**Matching a set maximum zone-centre phonon frequency without LO shift: survey of crystals of space group Cc**

We require a crystal, from 13 crystals of space group Cc, whose maximum zone-centre phonon frequency without LO shift is 402 cm⁻¹ (tolerance 20 cm⁻¹). Each candidate is calculated in turn with UPET at the PET-OMat-S level. For each candidate, the mean nearest-neighbour distance from previous calculations is tabulated below.

```
candidate  mean nearest-neighbour distance (Å)
Al2S3                                    2.235
GaCuSeS                                  2.340
ScAlAsP                                  2.463
NbVO5                                    1.806
Ni3IrSi4                                 2.315
HfAu2S3                                  2.341
Li2VO3                                   1.938
MgMnZnN3                                 1.864
BaPI                                     2.887
ZnSiAsP                                  2.329
AlAgSeS                                  2.384
NbInBi                                   2.916
Mg2ScVO6                                 1.912
```

Past results for crystals of space group Cc suggest that a larger mean nearest-neighbour distance mostly means a lower maximum zone-centre phonon frequency without LO shift, and this is used to guide the search.

Ni3IrSi4 was calculated first and gives 448 cm⁻¹. Since the value is too high, the search moves to a larger mean nearest-neighbour distance and takes AlAgSeS (2.384 Å), which yields 411 cm⁻¹. This crystal meets the requirement, and no further candidates need checking.